### Zn4CdS5 (I-4m2): choice of biaxial strain in the (110) plane for a target volume per atom

For Zn4CdS5 (I-4m2), the biaxial strain in the (110) plane is varied until the volume per atom comes within 0.03 Å³ of 20.90 Å³. All runs use Stillinger-Weber in LAMMPS 22 Jul 2025. The choice of setting is limited to 0, +1, +2 and +3 %.

At +2 %, the first result is 21.08 Å³.

The last result was too high. The choice of the next setting follows from the fact that stretching a crystal usually gives it more volume. That setting is +1 %. It yields 20.90 Å³.

This lies close enough to the target of 20.90 Å³. The search stops after two runs.